## The volume per atom of crystals of space group R3m and the search for a wanted value

The aim of this search is to find which of 13 crystals of space group R3m has a volume per atom of 21.88 Å³, within 0.60 Å³. The volume per atom is calculated with r2SCAN+D3(BJ) in VASP for one candidate at a time. The known values of the mean atomic mass for the candidates are collected in the following table.

```
candidate   mean atomic mass (u)
MoS2                       53.36
HgPbSe2                   141.43
Zn2In2S5                   57.86
AlGaO3                     28.94
SnPbP2                     96.96
GaIn3Se2S2                 79.53
HfSeS                      96.51
GaBiTeSe2                 112.85
AlIn3As4                   83.89
NbTeS                      84.19
GaInTeSe                   97.78
InTe                      121.21
BiSbTe3                   142.71
```

For crystals of space group R3m, it is known from earlier results that the mean atomic mass and the volume per atom mostly rise together: those with a higher mean atomic mass tend to have a larger volume per atom. This served as a guide in choosing.

1. For GaInTeSe, the first candidate, the volume per atom is 29.94 Å³.
2. With the result too high, Zn2In2S5 is chosen next for its lower mean atomic mass of 57.86 u. It gives 21.74 Å³.

This crystal therefore meets the target of 21.88 Å³, and no further candidates need to be examined.